For AlCo (CsCl type), the aim is an in-plane stress of -2.736 GPa, within 0.500 GPa, and the biaxial strain in the (001) plane needed for it is sought through calculations with PBEsol in ABINIT 10.8.3. Runs could be performed at -1.6, -0.8, +0.8 and +1.6 % and at no other settings.

To begin with, a run at +0.8 % gives 2.649 GPa. The value so far was too high. Since more stretching needs more tensile stress, the next run moved to -1.6 %, which gave -4.914 GPa. Drawing a straight line through the last two results puts the target near -0.91 %, so the next run is at -0.8 %, the closest setting available. It gives -2.520 GPa. Since this is within the tolerance of the target value, the search was complete after three runs.